For Hf3Ti2N5 (C2/m), the density should come to 10.59 g/cm³, within 0.02 g/cm³. Calculations with PBE in the unnamed code determine the biaxial strain in the (100) plane needed. Calculations are available only at the following settings: -1.5, -0.75, 0, +0.75 and +1.5 %.

Starting at −0.75 %, the run gives 10.69 g/cm³.

The value so far is too high. Since stretching a crystal usually lowers its density, the next run moves to +0.75 %, which gives 10.49 g/cm³.

The linear estimate from the last two runs is about 0.00 %. We take 0 %, the nearest setting available, and obtain 10.59 g/cm³.

The search is complete, since the result now meets the target of 10.59 g/cm³ within the tolerance. It used three runs.